The question is at which strain along a shortest lattice vector under uniaxial stress the maximum zone-centre phonon frequency without LO shift of SnS2 (single layer) reaches 347.4 cm⁻¹, within 0.8 cm⁻¹. Calculations with PBEsol in the unnamed plane-wave code answer it. Calculations are available only at 0, +1, +2 and +4 %, so the answer must be chosen from these settings.

Starting at 0 % gives 354.9 cm⁻¹. The value from the first run, made at a limiting setting, exceeds the target. The search therefore continues on the only side left, where +2 % gives 349.8 cm⁻¹. As the previous step helped but did not suffice, the setting is moved on to +4 %. The result is 345.8 cm⁻¹. With 347.4 cm⁻¹ lying between the results for the adjacent settings +2 % and +4 %, and neither result within the tolerance, no setting qualifies. The result for +4 %, 345.8 cm⁻¹, is the closest. Linear interpolation suggests about +3.2 % as the setting that would reach the target.